**SiC (P6_3mc): the biaxial strain in the (0001) plane for a given mean nearest-neighbour distance**

The question is which biaxial strain in the (0001) plane brings the mean nearest-neighbour distance of SiC (P6_3mc) to 1.8368 Å within 0.0020 Å. It is answered by runs with PBEsol in Quantum ESPRESSO 7.5. Results can be obtained at -3.6, -2.4, -1.2 and 0 % only.

The search begins at 0 %, which gives 1.8843 Å.

So far the value is too high. It is known that stretching a crystal usually moves its atoms apart. This points to -2.4 % as the next setting. The result is 1.8515 Å.

Joined by a straight line, the last two runs reach the target at about -3.5 %. So the next run is at -3.6 %, the nearest setting available. It gives 1.8359 Å.

This lies within the tolerance. The search ends after three runs.

The following table gives all runs in sequence.

```
strain (%)  mean nearest-neighbour distance (Å)
0                                        1.8843
-2.4                                     1.8515
-3.6                                     1.8359
```